Among 12 crystals that contain oxygen, one with a volume per atom of 13.85 Å³, within 0.30 Å³, is sought. The volume per atom is calculated for one candidate at a time at the PBE level with VASP 6.6.1.

The following table gives the mean atomic mass of each candidate, which is known in advance.

| candidate | mean atomic mass (u) |
|---|---|
| Li6BrClO2 (P4/mmm) | 18.9 |
| AlGaIn2O4 (P-31m) | 48.8 |
| CdO (P4_2/mnm) | 64.2 |
| BaCaSn2O6 (Imm2) | 51.1 |
| MnHgPb2O4 (P4/mmm) | 91.7 |
| KLuZr2O6 (Pmm2) | 49.3 |
| BaSc2HfO6 (R32) | 50.2 |
| LuTaO4 (Pc) | 70.0 |
| MgZnCd2O4 (P3m1) | 47.3 |
| Sr2MnCoO6 (P4/mmm) | 38.5 |
| Mg3Zn2O5 (Immm) | 28.4 |
| Mg2SiGeO6 (Cc) | 24.5 |

Among crystals that contain oxygen, a larger volume per atom has mostly been found together with a higher mean atomic mass in earlier work. The selection is guided accordingly.

The search begins with Sr2MnCoO6, for which a volume per atom of 11.32 Å³ is calculated. Since this result is too low, a crystal with a higher mean atomic mass is selected next: CdO, with 64.2 u, which gives 17.88 Å³. From a straight line through the two most recent results, a mean atomic mass of about 48.4 u is expected to meet the target. AlGaIn2O4 (48.8 u) comes closest among those left and gives 12.70 Å³. A straight line through the last two results places the target at a mean atomic mass of about 52.2 u. Of the remaining candidates, BaCaSn2O6 (51.1 u) lies closest and gives 13.94 Å³. With this value, the target of 13.85 Å³ is reached, and this crystal was taken as the answer after four runs.